Matching a required surface energy within films with (10-10) faces

Of 11 films with (10-10) faces, which reaches a surface energy of 1.472 J/m², within 0.100 J/m²? Calculations with PET-OMAD-S in UPET answer this, one candidate at a time.

The mean nearest-neighbour distance of each candidate, known from earlier calculations, is listed below.

```json
[
  {"candidate": "NiAg(10-10)", "crystal structure": "R-3m", "film": "6.2 Å", "mean nearest-neighbour distance (Å)": 2.4911},
  {"candidate": "TiNbC2(10-10)", "crystal structure": "R-3m", "film": "4.5 Å", "mean nearest-neighbour distance (Å)": 2.0413},
  {"candidate": "ScInN2(10-10)", "crystal structure": "R-3m", "film": "3.7 Å", "mean nearest-neighbour distance (Å)": 2.1282},
  {"candidate": "Hf2TiC3(10-10)", "crystal structure": "P-3m1", "film": "8.3 Å", "mean nearest-neighbour distance (Å)": 2.1228},
  {"candidate": "VMoC2(10-10)", "crystal structure": "R-3m", "film": "3.5 Å", "mean nearest-neighbour distance (Å)": 1.9911},
  {"candidate": "CuAuSn2(10-10)", "crystal structure": "P-3m1", "film": "11.0 Å", "mean nearest-neighbour distance (Å)": 2.6398},
  {"candidate": "TaNb2C3(10-10)", "crystal structure": "P-3m1", "film": "10.9 Å", "mean nearest-neighbour distance (Å)": 2.1197},
  {"candidate": "LiYSi(10-10)", "crystal structure": "P-62m", "film": "18.0 Å", "mean nearest-neighbour distance (Å)": 2.7391},
  {"candidate": "Pt2Ge(10-10)", "crystal structure": "P-62m", "film": "11.8 Å", "mean nearest-neighbour distance (Å)": 2.4777},
  {"candidate": "InCuO2(10-10)", "crystal structure": "R-3m", "film": "3.9 Å", "mean nearest-neighbour distance (Å)": 1.8601},
  {"candidate": "LiSbTe2(10-10)", "crystal structure": "P-3m1", "film": "7.4 Å", "mean nearest-neighbour distance (Å)": 2.8449}
]
```

The choice is guided by earlier results for films with (10-10) faces: a larger mean nearest-neighbour distance usually comes with a lower surface energy.

The search starts with Hf2TiC3(10-10), which gives 3.814 J/m². This is too high, so the next candidate has a larger mean nearest-neighbour distance: LiYSi(10-10), with 2.7391 Å. It gives 1.383 J/m². This is within the tolerance, and the search stops at this crystal after two runs.